Setting the mean nearest-neighbour distance of KNbSe3 (R3m) by pressure

The aim is to find the pressure at which KNbSe3 (R3m) has a mean nearest-neighbour distance of 2.627 Å within 0.002 Å, using PBE calculations in VASP 6.6.1. Runs are available only at 0, 1.5, 3 and 4.5 GPa.

At 0 GPa, the starting point, the result is 2.648 Å. Because pressure usually brings the atoms closer together, a value that is too high calls for a move toward 3 GPa. That run gives 2.627 Å. This is within the tolerance, and the search ends.